We look for a crystal with a formation energy of -0.2499 eV/atom, within 0.0600 eV/atom, among 8 crystals of space group Cmme. Each candidate is calculated separately with PBEsol, using GPAW. The mean atomic mass is already known for each candidate and is listed in the following table.

```
candidate  mean atomic mass (u)
Li3InSe2                  48.93
Cd3BiP                   115.44
YSc2InN4                  43.71
Cd3SbP                    97.99
Fe2Ni                     56.79
Cd3AsP                    88.63
InAgO                     79.56
Zr2HfTiN4                 58.10
```

Among crystals of space group Cmme, a higher mean atomic mass has mostly gone together with a higher formation energy in earlier results, and the search uses this as a guide.

1. Starting with YSc2InN4, we obtain -1.4106 eV/atom.
2. As the result falls short of the target, we turn to a crystal with a higher mean atomic mass, namely Cd3AsP (88.63 u), which yields 0.1337 eV/atom.
3. Joining the last two results with a straight line points to a mean atomic mass of about 77.47 u. Among those still untried, InAgO (79.56 u) is nearest, and its result is -0.2832 eV/atom.

Its result matches the target of -0.2499 eV/atom within the tolerance, so the search stops after three runs with this crystal.